For MgAg (CsCl type), runs with PET-OMAD-S in UPET 0.3.1 were used to locate the pressure that gives a change in volume per atom of -2.62 % ± 0.30 %. The search is restricted to the computed settings, namely 2, 4, 6 and 8 GPa.

The search begins at 4 GPa, where the result is -5.13 %.

This is below the target. Since one run does not show which direction to take, a second run is made at 6 GPa, giving -7.20 %.

On a straight line through the last two results, the target lies at approximately 1.6 GPa. At 2 GPa, the closest available setting, the value is -2.76 %.

As the result falls within the tolerance, the search is complete.